This section traces a search for the thickness of a film with (11-20) faces at which the work function of TaNbN2 (P-6m2) equals 4.242 eV, within 0.008 eV, based on PBE calculations performed in Quantum ESPRESSO 7.5. No settings other than 4.4, 5.9, 7.4 and 8.9 Å were considered in the runs.

The search opens with a run at 5.9 Å, which gives 4.208 eV.

This is too low, and a single run does not show which way to go, so a second run is made at 7.4 Å. It gives 4.241 eV. With the result now inside the tolerance, the search ends. It required two runs in all.